Which of 8 crystals of space group R3c has a formation energy of -0.704 eV/atom, within 0.070 eV/atom? Candidates are calculated one at a time with PBE in VASP 6.6.1.

The volume per atom of each candidate is known from earlier calculations. The values are listed below.

```
candidate  volume per atom (Å³)
ScBiO3                   14.116
CrCoO3                    9.250
TaAgO3                   12.459
TiVO3                    10.325
ScInO3                   12.630
ZrCdO3                   13.347
AlInS3                   19.920
Ag3AsSe3                 25.031
```

The choice of candidates is guided by earlier results for crystals of space group R3c. In these, the formation energy is mostly higher when the volume per atom is larger.

Candidate 1 is ScBiO3. Its formation energy is -2.369 eV/atom. The value lies below the target. The next choice is Ag3AsSe3, with a larger volume per atom of 25.031 Å³. It gives -0.098 eV/atom. The result is above the target. A smaller volume per atom is chosen next: AlInS3, with 19.920 Å³, which gives -0.741 eV/atom. The crystal therefore meets the target. No further candidates were examined.